Using the unnamed code with PBE, runs at several values of the biaxial strain in the (001) plane are made until the maximum zone-centre phonon frequency without LO shift of Si4Ge5Sn (I-4m2) is within 1 cm⁻¹ of 388 cm⁻¹. Runs are available only at the following settings: -3.6, -2.4, -1.2 and 0 %.

The first calculation is done at 0 % and comes out at 385 cm⁻¹. Since the first value, taken at one end of the available settings, was too low, the remaining candidates all lie on a single side. Next comes −2.4 %, and it gives 399 cm⁻¹. The target sits between what −2.4 % and 0 % give, so the run at −1.2 % comes next and yields 392 cm⁻¹. Between −1.2 % and 0 % there is no available setting, and neither of them comes within the tolerance of the target. The target, 388 cm⁻¹, still lies between their two results. The closer of the pair is 0 %, at 385 cm⁻¹, and a straight-line estimate places the target at about −0.5 %.

Each run described above appears in the table below, in the order in which it was carried out.

| strain (%) | max. phonon at Γ, no LO shift (cm⁻¹) |
|---|---|
| 0 | 385 |
| −2.4 | 399 |
| −1.2 | 392 |